The mean nearest-neighbour distance of Si3N4 (P6_3/m) depends on the share of Si replaced by Ge. The aim is a value of 1.76 Å, within 0.01 Å. The runs use revPBE+D3(BJ) in CP2K. Calculations are available only at 0, 33.3, 50, 83.3 and 100 %.

At 83.3 %, the first run gives 1.81 Å.

This is above the target. A second point is needed to see the trend. At 50 % the value is 1.76 Å.

The tolerance is met. The search took two runs in total.